Search over pressure for the mean nearest-neighbour distance of NaLaTi2O6 (Pmm2)

Calculations with LDA in VASP were used to find the pressure at which the mean nearest-neighbour distance of NaLaTi2O6 (Pmm2) came to 2.0483 Å, to within 0.0010 Å. Runs were available for 0, 2.5, 5, 7.5 and 10 GPa, and only for these.

The search began at 0 GPa, which gave 2.0579 Å. The value so far was too high. Because pressure usually brings the atoms closer together, the next run used 5 GPa, which gave 2.0438 Å. The straight line through the last two points crossed the target at about 3.4 GPa. At 2.5 GPa, the nearest setting, the result was 2.0513 Å. Neither 2.5 GPa nor 5 GPa gave a result within the tolerance, although the target of 2.0483 Å lay between their results and no available setting lay between them. The closest result was 2.0513 Å, for 2.5 GPa. A straight line between the two results reached the target at about 3.5 GPa.